# FeCo (Cmmm): density against biaxial strain in the (001) plane

Task: find the biaxial strain in the (001) plane at which the density of FeCo (Cmmm) reaches 8.99 g/cm³, within 0.02 g/cm³. Calculations with PBEsol in VASP 6.6.1. Runs are available only at -3, -2, -1 and 0 %.

Run 1, at 0 %: 8.75 g/cm³. The result is too low, and stretching a crystal usually lowers its density. That points to -1 %, which was run next and gives 8.86 g/cm³. From a linear fit to the last two runs, target near -2.2 %. Closest setting -2 % gives 8.98 g/cm³. This is within the tolerance around the target of 8.99 g/cm³, so the search ends here after three runs.